### Finding the strain along [110] under uniaxial stress at which Sr2HfTiO6 (I4/m) has the required minimum direct gap

The aim is to find the strain along [110] under uniaxial stress at which the minimum direct gap of Sr2HfTiO6 (I4/m) comes to 2.656 eV, within 0.004 eV, using PBE calculations in Quantum ESPRESSO. Calculations can be carried out only at the following settings: -1, 0, +1 and +2 %.

Starting at 0 %, the result is 2.728 eV.

Since the value is too high and a single run gives no direction, a second run follows at −1 %, giving 2.746 eV.

This moved away from the target, so +2 %, on the other side, is tried next and gives 2.656 eV.

The search is complete, since this value is within the tolerance.

All runs described above are listed below in the order in which they were made.

| strain (%) | minimum direct gap (eV) |
|---|---|
| 0 | 2.728 |
| −1 | 2.746 |
| 2 | 2.656 |